Among 13 crystals of space group P-43m, which one reaches a band gap of 3.30 eV within 0.10 eV? r2SCAN+D4 calculations in the unnamed code test one candidate at a time. Earlier calculations give the volume per atom of each candidate:

| candidate | volume per atom (Å³) |
|---|---|
| Zn4SeS3 | 20.095 |
| CuBC4N4 | 15.494 |
| Al3BN4 | 9.156 |
| Zn3CdS4 | 20.686 |
| Al3BAs4 | 20.240 |
| In4Sb3As | 33.147 |
| GaIn3As4 | 26.677 |
| Cu3AsSe4 | 21.147 |
| Al3BP4 | 17.981 |
| CuAg3Br4 | 27.812 |
| Cu3AsS4 | 17.941 |
| Cd4SeS3 | 25.915 |
| Be4SO3 | 8.515 |

Earlier results for crystals of space group P-43m show that those with a larger volume per atom mostly have a smaller band gap. This guides the choice among the candidates.

The first candidate is In4Sb3As, with a band gap of 0.00 eV.

Since the value lies below the target, Al3BP4 is chosen next for its smaller volume per atom of 17.981 Å³. It yields 1.33 eV.

The result is too low. A crystal with a smaller volume per atom follows, Be4SO3 at 8.515 Å³, and gives 3.35 eV.

This is the crystal that was looked for, and the search stops here.